Sought: the strain along [001] under uniaxial stress that gives Ba2S3 (I4_1md) a volume per atom of 27.63 Å³, within 0.01 Å³. All runs were made with PBEsol in VASP 6.6.1. No settings other than 0, +1.5, +3 and +4.5 % were considered in the calculations.

A first run is made at 0 %. It gives 27.55 Å³. The next run used +3 %, which gave 27.71 Å³. This setting was chosen on the side indicated by physics, since stretching a crystal usually gives it more volume and the preceding value was too low. A linear estimate through the last two results gives about +1.5 %. The closest available setting, +1.5 %, is used next and yields 27.63 Å³. The target 27.63 Å³ is thereby reached within the tolerance, and no further runs were made.